A band gap of 1.434 eV, with a tolerance of 0.100 eV, is to be found among 14 crystals of space group P31m that contain nitrogen. Each candidate is calculated separately with LDA in CP2K. The crystal structures had been relaxed beforehand with PBEsol, a different method from the one used here.

The mean atomic mass is already known for every candidate and is listed below.

| candidate | mean atomic mass (u) |
|---|---|
| Sc2Al3InN6 | 30.81 |
| Sc5AlN6 | 27.98 |
| YSc3In2B3N9 | 33.99 |
| AlIn2B3N6 | 31.09 |
| Al3Ga2BN6 | 26.27 |
| YSc3Al3In2N9 | 36.69 |
| B6PN5 | 13.82 |
| Al5GaN6 | 24.06 |
| Al3GaB2N6 | 21.36 |
| In6PN5 | 65.83 |
| ScGa3In2N6 | 47.32 |
| AlGa3In2N6 | 45.82 |
| ScAl3In2N6 | 36.63 |
| ScIn2B3N6 | 32.59 |

Previous results on crystals of space group P31m that contain nitrogen were used as a guide. For these, a higher mean atomic mass has mostly been accompanied by a smaller band gap.

A first calculation for Al5GaN6 yields 3.839 eV. Too high a value is obtained, so the search moves to a higher mean atomic mass. ScGa3In2N6, at 47.32 u, gives 1.478 eV. This is therefore the crystal that was being looked for, with the target of 1.434 eV met within tolerance.